The elastic constant C11 of crystals that contain tin and the search for a match

The search covers 11 crystals that contain tin. The goal is an elastic constant C11 of 209 GPa, within 9 GPa. One by one, candidates get a CHGNet 0.3.0 calculation in the chgnet package. Past calculations have worked out the volume per atom for each of these crystals. The table below collects them.

| candidate | structure | volume per atom (Å³) |
|---|---|---|
| Pt3Sn | Cu3Au type | 16.758 |
| ZnSnP2 | I-42d | 23.210 |
| CsSnF3 | cubic perovskite | 21.643 |
| ZnSnPF | P4/mmm | 19.127 |
| GeSn | zinc blende | 30.433 |
| NiSn | CsCl type | 16.443 |
| Sr3HfSn2O9 | P4/mmm | 14.038 |
| Ti2MnSnO6 | R3 | 11.866 |
| NiSnPF | P4/mmm | 16.971 |
| SrSnO3 | cubic perovskite | 13.931 |
| CoSnPF | P4/mmm | 17.073 |

Among crystals that contain tin, a larger volume per atom mostly goes with a lower elastic constant C11, according to earlier results. The search uses this to pick the next candidate.

ZnSnP2 comes first. It gives 75 GPa. Too low. NiSn has a smaller volume per atom, namely 16.443 Å³, so it comes next. It gives 82 GPa. The result is below the target. We turn to a crystal with a smaller volume per atom: Ti2MnSnO6, at 11.866 Å³. Its result is 205 GPa. So the search has found its crystal. It took three runs.